**Screening crystals of space group P4/mmm that contain cobalt by density**

The task: among 14 crystals of space group P4/mmm that contain cobalt, find one with a density of 10.51 g/cm³, within 0.20 g/cm³. Each candidate takes a PBE calculation in GPAW 26.7.0, run one after another.

This table lists the known mean atomic mass of each candidate.

| candidate | mean atomic mass (u) |
|---|---|
| YGa5Co | 70.92 |
| CoRu | 80.00 |
| AlGaCo2 | 53.64 |
| TiAl2Co | 40.19 |
| CoNi2Pd | 70.68 |
| SrCoSO2 | 42.12 |
| Co3Cu | 60.09 |
| Mn2CoPd | 68.81 |
| Sr2MnCoO5 | 41.01 |
| SrCoTeO2 | 61.23 |
| CoMoSi4 | 44.54 |
| SrCoSeO2 | 51.50 |
| TaAlCo2 | 81.45 |
| Al3Co2Ir | 65.17 |

For crystals of space group P4/mmm that contain cobalt, earlier results suggest that the density is mostly higher when the mean atomic mass is higher. We let this guide the search. We start with Co3Cu. Its density comes out as 8.86 g/cm³. Since the value is too low, the next candidate has a higher mean atomic mass: YGa5Co with 70.92 u, giving 6.74 g/cm³. The rule of thumb fails for YGa5Co: its result moved away from the target. The mean atomic mass is not the whole story, so we go on. Since the value is too low, the next candidate has a higher mean atomic mass: TaAlCo2 with 81.45 u, giving 10.45 g/cm³. This is the crystal we were looking for.